Candidates: 9 crystals that contain zirconium. The density of states near the Fermi level of each is calculated in turn with LDA in ABINIT until one reaches 0.295 states/eV per atom within 0.004 states/eV per atom. Structural relaxation was done separately, with r2SCAN, prior to these calculations. For guidance, the already known mean atomic mass of the candidates is tabulated below.

| candidate | structure | mean atomic mass (u) |
|---|---|---|
| ZrNbN2 | R-3m | 53 |
| ZrHfTiN3 | P3m1 | 60 |
| ZrAl3 | I4/mmm | 43 |
| ZrN | rock salt | 53 |
| ZrVN2 | R-3m | 43 |
| ZrTiW2C4 | C2/m | 69 |
| ZrTiN2 | R-3m | 42 |
| ZrSiC2 | Pmm2 | 36 |
| ZrHfW2C4 | C2/m | 86 |

Earlier results for crystals that contain zirconium show that a higher mean atomic mass mostly goes with a lower density of states near the Fermi level. This guides the choice among crystals that contain zirconium.

1. The first candidate is ZrHfTiN3, with a density of states near the Fermi level of 0.350 states/eV per atom.
2. The result is above the target, so the next candidate has a higher mean atomic mass: ZrTiW2C4, at 69 u. It gives 0.318 states/eV per atom.
3. Since the value exceeds the target, ZrHfW2C4 is chosen next for its higher mean atomic mass of 86 u. Result: 0.295 states/eV per atom.

The target of 0.295 states/eV per atom is met by this crystal, and the search stops here.